### Selecting among aluminium-doped crystals by maximum gap near the Fermi level

Among 8 aluminium-doped crystals, we seek one whose maximum gap near the Fermi level is 0.718 eV within 0.030 eV, calculating candidates one by one with r2SCAN+rVV10 in VASP.

The following table collects the distance to the site's neighbours of each candidate from earlier calculations.

```
candidate    crystal structure                      defect  mean distance to neighbours (Å)
Si3Ge4Sn                 P-43m  Al-doped, cell of 32 atoms                            2.436
SnPbTe2                   Amm2  Al-doped, cell of 24 atoms                            2.800
HfSnS4                   P-3m1  Al-doped, cell of 24 atoms                            2.452
Ge4Se3S                     Pm  Al-doped, cell of 32 atoms                            2.460
SnSb2Te2Se2                R3m  Al-doped, cell of 28 atoms                            2.467
ZrSe2                CdI2 type  Al-doped, cell of 27 atoms                            2.592
SnSeS                     P3m1  Al-doped, cell of 24 atoms                            2.486
BN                       P-6m2  Al-doped, cell of 36 atoms                            1.745
```

Among aluminium-doped crystals, a larger distance to the site's neighbours mostly goes with a smaller maximum gap near the Fermi level, according to earlier results. The search uses this trend to pick the next candidate. First, Al-doped ZrSe2 is calculated, giving a maximum gap near the Fermi level of 0.598 eV. The next candidate, Al-doped SnSeS, has a smaller distance to the site's neighbours of 2.486 Å, chosen because the last result was too low. Its result is 0.720 eV. With this result the crystal sought is found, and no further candidates are examined.